### Tuning the density of Ba3GeO5 (I4/mcm) by biaxial strain in the (001) plane

A series of PBE calculations in Quantum ESPRESSO 7.5 was undertaken to establish the biaxial strain in the (001) plane at which the density of Ba3GeO5 (I4/mcm) lies within 0.004 g/cm³ of 5.815 g/cm³. Runs are possible at 0, +0.5, +1 and +1.5 % and at no other settings.

The initial run was made at +1.5 % and produced 5.726 g/cm³. The value obtained so far is too low. Since stretching a crystal usually lowers its density, the next run was made at +0.5 %, which gives 5.784 g/cm³. A linear estimate from the last two results places the target at about -0.03 %. The run was made at 0 %, the closest setting available, and yielded 5.813 g/cm³. At 0 %, the result of 5.813 g/cm³ lies within the tolerance, and the search was concluded after three runs.

The runs described above are listed below in the order in which they were carried out.

| strain (%) | density (g/cm³) |
|---|---|
| 1.5 | 5.726 |
| 0.5 | 5.784 |
| 0 | 5.813 |